The formation energy of crystals that contain yttrium and the search for a target value

The aim is to find which of 13 crystals that contain yttrium has a formation energy of -0.70 eV/atom, within 0.10 eV/atom. The formation energy is calculated for one candidate at a time, with MACE-MPA-0 in MACE. For each candidate, the mean nearest-neighbour distance is available from earlier calculations. The table that follows gives these values.

```
candidate,structure,mean nearest-neighbour distance (Å)
YTaNi2Sn2,R3m,2.5582
YSc4InN6,P4mm,2.2428
YSc2Cu3O6,C2/m,1.9298
Y3C2I,P-3m1,2.6254
YSc2InN4,I4/mmm,2.3106
SmYAu2Bi4,P4mm,3.1632
YTlSeO,Pmm2,2.5013
Y3ReO8,Cmcm,2.0488
YGa3InN5,Imm2,2.1547
LuY3O6,Cm,2.2570
La2YNbO7,Ama2,2.1428
SrYGaO4,I4mm,2.0831
YScGa2N4,R3m,2.2097
```

Among crystals that contain yttrium, a larger mean nearest-neighbour distance mostly goes with a higher formation energy, as earlier results show. The search uses this to choose the next candidate.

The search starts with SmYAu2Bi4, which gives -0.55 eV/atom.

The result is above the target. The next candidate, Y3C2I, has a smaller mean nearest-neighbour distance of 2.6254 Å and gives -0.71 eV/atom.

With this result, the target of -0.70 eV/atom is met within the tolerance. The crystal sought has thus been found.